## Tuning the volume per atom of TiTaCoRu (P4mm) by biaxial strain in the (110) plane

Using MACE-MPA-0 in MACE 0.3.16, we look for the biaxial strain in the (110) plane at which the volume per atom of TiTaCoRu (P4mm) comes to 14.748 Å³, with a tolerance of 0.020 Å³. We can only run the calculations at 0, +1, +2 and +3 %.

The search starts at 0 %, where the result is 14.525 Å³.
So far the result is too low. We know that stretching a crystal usually gives it more volume. This points to +2 %, which yields 14.742 Å³.
The result falls within the tolerance, so no further run is needed.